For 8 crystals that contain indium, r2SCAN+D3(BJ) calculations in GPAW determine the density of states near the Fermi level one crystal at a time until one matches 0.331 states/eV per atom within 0.009 states/eV per atom. A prior relaxation with PBE provides the crystal structures for these calculations. Each candidate comes with a known mean atomic mass, listed below.

| candidate | mean atomic mass (u) |
|---|---|
| InCuSe2 (R3m) | 84 |
| GaInAsN (Pmm2) | 68 |
| GaInSbAs3 (P3m1) | 89 |
| InBi (P4/nmm) | 162 |
| SrGa2In2 (Imm2) | 91 |
| GaInBAs3 (P3m1) | 70 |
| InHg (R-3m) | 158 |
| KIn4 (I4/mmm) | 100 |

The search draws on a trend from earlier results: crystals that contain indium with a higher mean atomic mass mostly have a higher density of states near the Fermi level.

The search begins with InCuSe2, which gives 0.110 states/eV per atom. To raise the value, the next candidate is InHg, with a higher mean atomic mass of 158 u. It gives 0.420 states/eV per atom. Too high, so we choose KIn4, whose mean atomic mass is lower at 100 u. Its result is 0.336 states/eV per atom. With this result inside the tolerance, the search is complete.